Which of 10 barium-doped crystals has a change in volume per atom of 1.19 %, within 0.10 %? To find out, we run r2SCAN calculations in the unnamed plane-wave code, one candidate per run.

So we start from what earlier calculations give for the distance to the site's neighbours of each candidate:

```
candidate,crystal structure,defect,mean distance to neighbours (Å)
ThAu,Cmcm,"Ba-doped, cell of 24 atoms",3.33
CeCo2Si2,I4/mmm,"Ba-doped, cell of 25 atoms",3.17
SrTe,rock salt,"Ba-doped, cell of 32 atoms",3.43
KPd2O3,R-3m,"Ba-doped, cell of 48 atoms",2.69
KMgP,Cmme,"Ba-doped, −4.5% biaxial strain in the (110) plane, cell of 24 atoms",3.51
ThSbTe,P4/nmm,"Ba-doped, cell of 24 atoms",3.44
MgO2,Pa-3,"Ba-doped, cell of 48 atoms",2.54
SrC2,I4/mmm,"Ba-doped, cell of 24 atoms",3.02
La2Mg17,R-3m,"Ba-doped, cell of 38 atoms",3.85
TiN,rock salt,"Ba-doped, cell of 54 atoms",2.41
```

We can lean on earlier results here. For barium-doped crystals, a larger distance to the site's neighbours mostly comes with a smaller change in volume per atom.

First up is Ba-doped SrC2, at 2.73 %. The result exceeds the target, and the search turns to a larger distance to the site's neighbours. The choice is Ba-doped KMgP, at 3.51 Å, which yields 0.32 %. From a straight line through the last two results, we'd want a distance to the site's neighbours around 3.33 Å. That points to Ba-doped ThAu (3.33 Å), with a result of 2.31 %. Drawing a straight line through these two points, the target falls near a distance to the site's neighbours of 3.43 Å. Closest among the remaining crystals is Ba-doped SrTe (3.43 Å), which gives 1.14 %. So this is the crystal we were looking for.